Which of 15 crystals of space group C2 has a band gap of 0.92 eV, to within 0.20 eV? We calculate the band gap one candidate at a time with B3LYP in VASP. Before these calculations, all structures had been relaxed with PBEsol.

Each candidate's mean atomic mass is available in advance, as listed below.

```json
[
  {"candidate": "In2Ag2Te3Se", "mean atomic mass (u)": 113.39},
  {"candidate": "ScInSi2O7", "mean atomic mass (u)": 29.81},
  {"candidate": "LiV2BiO7", "mean atomic mass (u)": 39.07},
  {"candidate": "LuScSi2O7", "mean atomic mass (u)": 35.28},
  {"candidate": "HfTiO4", "mean atomic mass (u)": 48.39},
  {"candidate": "Si2SnO6", "mean atomic mass (u)": 30.10},
  {"candidate": "HfSi2O6", "mean atomic mass (u)": 36.74},
  {"candidate": "ScGaSi2O7", "mean atomic mass (u)": 25.71},
  {"candidate": "Si3GeO8", "mean atomic mass (u)": 23.74},
  {"candidate": "Ge2SnO6", "mean atomic mass (u)": 40.00},
  {"candidate": "Zr2HfO6", "mean atomic mass (u)": 50.77},
  {"candidate": "HfTi2O6", "mean atomic mass (u)": 41.14},
  {"candidate": "Ti4GeSnO12", "mean atomic mass (u)": 31.93},
  {"candidate": "Si4GeSnO12", "mean atomic mass (u)": 27.54},
  {"candidate": "BiSbTe2Se", "mean atomic mass (u)": 132.98}
]
```

For crystals of space group C2, earlier results suggest that as the mean atomic mass rises, the band gap tends to fall. That helps in choosing which candidate to try.

1. The first candidate is In2Ag2Te3Se, and its band gap comes out as 1.28 eV.
2. The result is above the target. Next is BiSbTe2Se, with a higher mean atomic mass of 132.98 u, which gives 0.90 eV.

This is the crystal we were after, which ends the search after two runs.